## Setting the lattice parameter c of LaLuRu6Si4 (P6/mmm): a search over pressure

At which pressure does the lattice parameter c of LaLuRu6Si4 (P6/mmm) reach 7.212 Å, within 0.002 Å? This is answered with r2SCAN calculations in GPAW. The available settings are limited to 0, 1.5, 3 and 4.5 GPa.

The first run, at 0 GPa, gives 7.249 Å. The result so far is too high, and pressure usually shortens the lattice parameters. This points to 1.5 GPa, which gives 7.236 Å.

By a linear estimate the target lies at about 4.3 GPa. The next run is at the nearest available setting, 4.5 GPa: 7.211 Å. The result lies within tolerance. Total: three runs.